# Which of the crystals that contain niobium has the wanted formation energy

The aim is to find, among 11 crystals that contain niobium, one with a formation energy of -2.299 eV/atom, within a tolerance of 0.100 eV/atom. The calculations use SevenNet-0 in SevenNet and are done one candidate at a time.

The mean atomic mass of each candidate is already known and is listed below.

```
candidate    structure  mean atomic mass (u)
TaNbC             P3m1                 95.29
ZrNbC2            R-3m                 52.04
Ba2ScNbO6       P4/mmm                 50.85
Li2TaNbP2I2      P-6m2                 75.44
NbGa10Mo           R-3                 73.84
NbCu              R-3m                 78.23
Nb2WCN2           P3m1                 68.28
TiNbCo2           Pmm2                 64.66
Ti2NbPbO6          R32                 49.18
Rb2NbAsP          Immm                 73.95
LuScTaNbO8          P2                 51.81
```

In earlier results for crystals that contain niobium, the formation energy was mostly higher when the mean atomic mass was higher. The next candidate is chosen with this in mind. Starting with TiNbCo2, we obtain -0.239 eV/atom. The result lies above the target, so the search moves to a lower mean atomic mass. Ti2NbPbO6, at 49.18 u, gives -2.254 eV/atom. The search therefore ends with this crystal.